This section searches for the isotropic strain that gives Be (hcp) a volume per atom of 8.63 Å³, with a tolerance of 0.03 Å³. All runs use r2SCAN, as implemented in the unnamed code. The available settings are limited to -5.21, -0.57, 0, +2.77 and +3.04 %.

We start at 0 %, which gives 7.91 Å³. Given that a stretched lattice has more volume per atom and that the present value is too low, the next run uses +2.77 %. Its result is 8.58 Å³. From a linear estimate through the last two points, the target lies at about +2.98 %. The run at the nearest available setting, +3.04 %, gives 8.65 Å³. The target value 8.63 Å³ is reached within the tolerance, which ends the search.